## The minimum direct gap of Sr2HfSnO6 (P4/mmm) as a function of pressure, with a search for a target value

Using r2SCAN in VASP, I searched for the pressure that gives Sr2HfSnO6 (P4/mmm) a minimum direct gap of 3.92 eV, within 0.02 eV. Before these calculations, the structures were relaxed with PBEsol. The available settings are 0, 2, 4 and 6 GPa, and I have no runs between them.

Starting at 2 GPa, I get 4.07 eV.

The value is too high. With only one run the direction is unknown, so I try 0 GPa next, which gives 3.93 eV.

It meets the target of 3.92 eV within the tolerance, so I made no further runs.